# Looking through crystals of space group R3 that contain oxygen for the right minimum direct gap

Here is the search for a minimum direct gap of 3.9 eV, within 0.1 eV, among 12 crystals of space group R3 that contain oxygen. Each candidate was calculated in turn with AM05 in VASP. From calculations done before, the volume per atom of each candidate is as follows:

| candidate | volume per atom (Å³) |
|---|---|
| LaAlGa2O6 | 10.8 |
| ScAlGa2O6 | 9.9 |
| Li2HfMoO6 | 11.3 |
| NaNb2AgO6 | 12.0 |
| TiCd2GeO6 | 11.7 |
| NaNb2CuO6 | 11.4 |
| NaNb2HO6 | 12.0 |
| Sc2AlInO6 | 11.1 |
| AlGa2InO6 | 10.2 |
| YAlIn2O6 | 12.0 |
| Li7TaO6 | 9.3 |
| HfZn2GeO6 | 10.7 |

Among crystals of space group R3 that contain oxygen, a larger volume per atom has mostly gone with a smaller minimum direct gap in earlier results. That steered which candidate I picked next.

Li2HfMoO6 came first and gave 3.2 eV. Since the result was too low, I moved to a crystal with a smaller volume per atom, HfZn2GeO6 (10.7 Å³), and got 3.0 eV. Contrary to the rule of thumb, HfZn2GeO6 ended up further from the target, so other things besides the volume per atom matter too. To bring the value up, I chose ScAlGa2O6, with a smaller volume per atom of 9.9 Å³, and it gave 3.8 eV. So the answer is ScAlGa2O6, at 3.8 eV. It took three runs.